The aim is a volume per atom of 23.409 Å³ for CaGe2 (P6_3mc), within 0.040 Å³, and the setting to vary is the biaxial strain in the (0001) plane. Each run is a PBEsol calculation in GPAW. My calculations are limited to the following settings: 0, +1, +2 and +3 %.

The first run, at 0 %, gives 23.114 Å³.

So far the result is too low, and I know that stretching a crystal usually gives it more volume. That points me to +2 %. It gives 23.705 Å³.

The linear estimate from the last two runs is about +1.0 %. The nearest setting I can use is +1 %, and there I obtain 23.404 Å³.

That is within the tolerance, so I stop here.